### Which value of the thickness of a film with (001) faces brings Fe2Si (I4/mmm) to the wanted net spin moment per atom

My goal was a net spin moment per atom of 1.03 μB for Fe2Si (I4/mmm), within 0.02 μB, by adjusting the thickness of a film with (001) faces. I did the calculations in GPAW at the PBEsol level. Of all the settings, only 4.4, 8.8, 13.2 and 17.6 Å are open to me for runs.

I began with 4.4 Å, which gave 1.36 μB. The value from my first run was too high, and that run had used the last setting available in that direction. That left one side only, so I tried 13.2 Å and got 0.96 μB. Since the runs at 4.4 Å and 13.2 Å bracket the target, I went to 8.8 Å in between and got 1.03 μB. That falls within the tolerance, so I did not need further runs. It took three runs in all.